The task is to find the pressure that brings the band gap of Al2O3 (R-3c) to 9.398 eV. A deviation of up to 0.040 eV is accepted. We use G0W0@PBE in VASP 6.6.1. All structures were first relaxed with PBEsol. The calculations here used those structures. The calculations can be done at 0, 5, 10 and 15 GPa only.

We start at 0 GPa. The result is 8.837 eV.

The search started from an extreme setting. That run gave a value that was too low. All remaining settings therefore lie on one side. The next choice was 5 GPa, which gave 9.124 eV.

The last two runs define a straight line. It meets the target near 9.8 GPa. The nearest setting we can use is 10 GPa, which gives 9.388 eV.

The search ends here. The setting 10 GPa gives 9.388 eV, which meets the target.